Finding the biaxial strain in the (001) plane that sets the minimum direct gap of ZnCdGe4O10 (Amm2)

The target is a minimum direct gap of 2.983 eV for ZnCdGe4O10 (Amm2), with a tolerance of 0.010 eV. The biaxial strain in the (001) plane is varied, and each setting is calculated with HSE06 in VASP. All structures come from an earlier relaxation with PBEsol. Only the values -2.4, -1.6, -0.8 and 0 % can be sampled in the calculations.

The first run, at -0.8 %, gives 3.056 eV. The value is too high. A second run, at -1.6 %, is needed to see which way to go. It gives 3.142 eV. A straight line through the last two runs reaches the target at about -0.12 %. The nearest available setting is 0 %, which gives 2.985 eV. This meets the target of 2.983 eV within the tolerance. The search ends.